Which of 9 crystals of space group P3m1 has a maximum zone-centre phonon frequency without LO shift of 723.82 cm⁻¹, within 20.00 cm⁻¹? We calculate the maximum zone-centre phonon frequency without LO shift for one candidate at a time, with PBEsol in the unnamed plane-wave code. For each candidate, the bulk modulus from earlier calculations is listed below.

| candidate | bulk modulus (GPa) |
|---|---|
| AlGaBiAs | 52.2 |
| CuPd2Sb | 126.0 |
| MgHg2Te3 | 39.6 |
| Si3Ge2SnC2 | 104.8 |
| In3SbAsP | 52.8 |
| Cd3HgTe2Se2 | 45.6 |
| SnPbC2 | 114.9 |
| TiTa3Al2C2 | 191.4 |
| TiV3Al2C2 | 173.8 |

Earlier results for crystals of space group P3m1 show that those with a higher bulk modulus mostly have a higher maximum zone-centre phonon frequency without LO shift. This guides the choice.

Cd3HgTe2Se2 comes first and gives 185.53 cm⁻¹.

Below target. The next candidate, TiV3Al2C2, has a higher bulk modulus of 173.8 GPa and gives 713.89 cm⁻¹.

That matches the target of 723.82 cm⁻¹, so this crystal is the one sought. The search ends after two runs.